The band gap of LiSbTe2 (P-3m1) was to be brought to 0.51 eV, within 0.01 eV, by choice of the strain along [0001] under uniaxial stress. The runs used vdW-DF-cx in SIESTA. No runs were possible between or beyond the listed settings, which were -3, -2, -1 and 0 %.

At 0 %, the first run gave 0.64 eV. After the first run at an extreme setting gave a value that was too high, the search was limited to settings on one side. The result for -1 % was 0.61 eV. The direction was right but the step too short. The next run, at -2 %, gave 0.55 eV. A linear estimate from the last two runs put the target at about -2.7 %. The run was made at -3 %, the nearest available, and gave 0.51 eV. This was within the tolerance, and the search ended after four runs.